**Searching crystals of two elements for a target minimum direct gap**

Among 15 crystals of two elements, we look for one with a minimum direct gap of 3.421 eV, within 0.400 eV. Each candidate is calculated in turn with GLLB-SC in GPAW 26.7.0. Each crystal structure had been relaxed with HSE06 beforehand. Each candidate's mean atomic mass is already available, as listed here.

| candidate | structure | mean atomic mass (u) |
|---|---|---|
| CdTe | wurtzite | 120.0 |
| InP | wurtzite | 72.9 |
| Au2S | Pn-3m | 142.0 |
| TiO2 | I4_1/amd | 26.6 |
| Al2O3 | R-3c | 20.4 |
| Si3N4 | P31c | 20.0 |
| CaF2 | fluorite | 26.0 |
| CdSe | zinc blende | 95.7 |
| BeSe | zinc blende | 44.0 |
| HfO2 | P4_2/nmc | 70.2 |
| SiO2 | P3_221 | 20.0 |
| SiO2 | I-42d | 20.0 |
| BeSe | NiAs type | 44.0 |
| CaSe | CsCl type | 59.5 |
| SnS2 | Fd-3m | 60.9 |

Among crystals of two elements, a higher mean atomic mass has mostly gone with a smaller minimum direct gap in earlier results, and the search uses this. For Al2O3, calculated first, the result is 9.787 eV. The result is above the target. We turn to InP, whose mean atomic mass is higher at 72.9 u, and obtain 1.480 eV. A straight line through the last two results puts the target at a mean atomic mass of about 60.6 u. Of the remaining candidates, SnS2 comes nearest, with 60.9 u, and it gives 2.611 eV. Based on a straight line through the last two values, the target lies at a mean atomic mass of approximately 52.3 u. The closest candidate not yet calculated is CaSe, at 59.5 u, and its result is 2.310 eV. The result for CaSe moved away from the target, against the rule of thumb. So the mean atomic mass is not all that counts, and the search continues. Since the value falls short of the target, BeSe (NiAs type) follows, with a lower mean atomic mass of 44.0 u. It yields 3.303 eV. This result lies within the tolerance, which identifies the crystal being searched for.